# Pressure as a control on the density of CsLiBrCl (R3m)

This exercise finds the pressure giving CsLiBrCl (R3m) a density of 3.517 g/cm³, within 0.010 g/cm³. All runs are PBE calculations in VASP 6.6.1. The calculations can be set up for the following settings and no others: 0, 0.5, 1 and 1.5 GPa.

We start at 0 GPa and obtain 3.406 g/cm³. The value so far is too low. Since pressure raises the density, the next run uses 1 GPa. It gives 3.606 g/cm³. The last two runs define a line that meets the target near 0.55 GPa. Running at 0.5 GPa, the nearest setting, gives 3.511 g/cm³. The result lies within the tolerance, and the target of 3.517 g/cm³ is met after three runs.